Here is the search for a formation energy of -1.527 eV/atom, within 0.040 eV/atom, among 11 crystals of space group Cm. The formation energy was calculated for one candidate at a time, with PET-MAD-S 1.6+D3(BJ) in UPET 0.3.1. From earlier calculations, the mean nearest-neighbour distance of each candidate is as follows:

```
candidate,mean nearest-neighbour distance (Å)
Al3GaIn2N6,1.933
GaAlAs2,2.443
Sn2SeS3,2.593
AlGa2In3N6,1.989
SnSeS,2.608
Zn2BeHg3Se6,2.426
YSc5InN7,2.228
AsPN2F4,1.610
Al3AsP2,2.376
WMoS4,2.403
CaCu2SiSeS3,2.257
```

Earlier results for crystals of space group Cm show that those with a larger mean nearest-neighbour distance mostly have a higher formation energy, and I used that to guide the choice.

1. I started with Sn2SeS3, which came out at -0.554 eV/atom.
2. Being above the target, this pointed towards a smaller mean nearest-neighbour distance, so I took AlGa2In3N6 next, with a mean nearest-neighbour distance of 1.989 Å, and got -0.541 eV/atom.
3. The result for AlGa2In3N6 moved away from the target, against the rule of thumb, so the mean nearest-neighbour distance is clearly not all that counts. Since the result is above the target, I picked AsPN2F4, whose mean nearest-neighbour distance is smaller, at 1.610 Å. It came out at -1.521 eV/atom.

This crystal fits the target, so no further candidates needed checking.